Screening crystals of four elements by formation energy

The task: among 16 crystals of four elements, find one with a formation energy of -2.9366 eV/atom, within 0.1000 eV/atom. Each candidate takes a PBE calculation in the unnamed code, run one after another.

Here is the mean nearest-neighbour distance of each candidate, as found in earlier calculations.

```json
[
  {"candidate": "NaYZr2O6", "structure": "Fm-3m", "mean nearest-neighbour distance (Å)": 2.229},
  {"candidate": "AlGa3Sb2P2", "structure": "Cm", "mean nearest-neighbour distance (Å)": 2.473},
  {"candidate": "CuAgAs2Se2", "structure": "Pmn2_1", "mean nearest-neighbour distance (Å)": 2.448},
  {"candidate": "ZrTi3W4Si8", "structure": "Pm", "mean nearest-neighbour distance (Å)": 2.526},
  {"candidate": "MgRuBiP", "structure": "R3m", "mean nearest-neighbour distance (Å)": 2.563},
  {"candidate": "Pd3PtSi2Ge2", "structure": "Pm", "mean nearest-neighbour distance (Å)": 2.475},
  {"candidate": "NbCu3Se3S", "structure": "R3m", "mean nearest-neighbour distance (Å)": 2.380},
  {"candidate": "Ga4In4As3P5", "structure": "Amm2", "mean nearest-neighbour distance (Å)": 2.470},
  {"candidate": "Sr2HfTiO6", "structure": "P4/mmm", "mean nearest-neighbour distance (Å)": 2.152},
  {"candidate": "Cd2Pb3Te3Se2", "structure": "Cm", "mean nearest-neighbour distance (Å)": 2.849},
  {"candidate": "GaInSbAs", "structure": "I2_12_12_1", "mean nearest-neighbour distance (Å)": 2.614},
  {"candidate": "AlGa4In3N8", "structure": "Pm", "mean nearest-neighbour distance (Å)": 1.985},
  {"candidate": "Ti4V2MoN7", "structure": "R3m", "mean nearest-neighbour distance (Å)": 2.095},
  {"candidate": "Fe2NiPdPt2", "structure": "P1", "mean nearest-neighbour distance (Å)": 2.598},
  {"candidate": "Hf2FeCuO6", "structure": "R3", "mean nearest-neighbour distance (Å)": 2.040},
  {"candidate": "Rb3KHg2O4", "structure": "Amm2", "mean nearest-neighbour distance (Å)": 2.297}
]
```

Earlier results for crystals of four elements show that those with a larger mean nearest-neighbour distance mostly have a higher formation energy. We use this to guide the choice.

The calculation for Sr2HfTiO6, the first candidate, gives -3.1978 eV/atom. That is too low, so the next crystal should have a larger mean nearest-neighbour distance: NaYZr2O6, with 2.229 Å. It gives -2.8929 eV/atom. This is the crystal we were looking for.